**Log: band gap of ZnTe (zinc blende) as a function of shear strain between [110] and [001]**

Goal: a band gap of 1.11 eV for ZnTe (zinc blende), within 0.01 eV, by tuning the shear strain between [110] and [001]. Calculations: WC in PySCF. All geometries come from an earlier relaxation with r2SCAN. For this, I am restricted to runs at 0, +1.5, +3 and +4.5 %.

Run 1 at +4.5 %: 1.01 eV.

My starting point was already at the end of the range, and the result there was too low. That leaves only one direction to go, so the next run was +1.5 %, which gave 1.11 eV. Good enough: the result is within tolerance, and I made two runs in total.